## Search for a target effective hole mass among crystals of four elements

For 8 crystals of four elements, the question is which one reaches an effective hole mass of 0.629 mₑ within 0.070 mₑ. One candidate after another is calculated with mBJ, using VASP. The geometries come from an earlier relaxation with r2SCAN.

Known from earlier calculations, the band gap of the candidates is as follows.

```
candidate           band gap (eV)
Mg2GeSnO6 (R3)              5.117
ZnCd4Se2S3 (R3m)            1.959
Al4Ga2AsP5 (Cm)             2.221
LuYSi2O7 (C2)               7.054
MgZn2CdS4 (P3m1)            3.191
KNaIn2Te4 (I422)            1.516
K2SnPbF6 (P4/mmm)           3.179
Sc4MnZnSe8 (F-43m)          1.085
```

Earlier results for crystals of four elements show that those with a larger band gap mostly have a larger effective hole mass, and this guides the choice.

As a starting point, Sc4MnZnSe8 is calculated, giving an effective hole mass of 0.455 mₑ.

This is too low, so a crystal with a larger band gap comes next: KNaIn2Te4, whose band gap is 1.516 eV. It gives 0.675 mₑ.

This crystal is therefore the one sought, and the search ends.